### The maximum zone-centre phonon frequency without LO shift across crystals of space group R-3m and the choice of a candidate

The aim of this numerical experiment is to find, among 16 crystals of space group R-3m, one whose maximum zone-centre phonon frequency without LO shift is 575 cm⁻¹ within 20 cm⁻¹. The maximum zone-centre phonon frequency without LO shift is calculated with PET-MAD-S 1.6+D3(BJ) in UPET, one candidate at a time.

The following table lists the mean nearest-neighbour distance of each candidate, as known from earlier calculations.

```
candidate,mean nearest-neighbour distance (Å)
CoAgO2,2.064
In2S3,2.574
CdPtBr6,2.525
B4PN3,1.509
BaSr3F8,2.501
K4BeAs2,2.788
KCoO2,2.108
BaCdCl2F2,2.473
LiAgSb2F12,1.936
K4HgAs2,2.971
NaBiF4,2.335
RbLaF4,2.439
LiCoO2,1.952
Sb2Se3,2.830
ZnGeN2,2.069
LiBiBr4,2.882
```

Since earlier results for crystals of space group R-3m show a lower maximum zone-centre phonon frequency without LO shift mostly accompanying a larger mean nearest-neighbour distance, this relation serves as a guide in the search.

As the first candidate we take In2S3. Its maximum zone-centre phonon frequency without LO shift comes out at 298 cm⁻¹. Because the last result is too low, we move to KCoO2, whose mean nearest-neighbour distance of 2.108 Å is smaller. The calculation yields 562 cm⁻¹. This crystal thus meets the target within the tolerance, which concludes the search after two runs.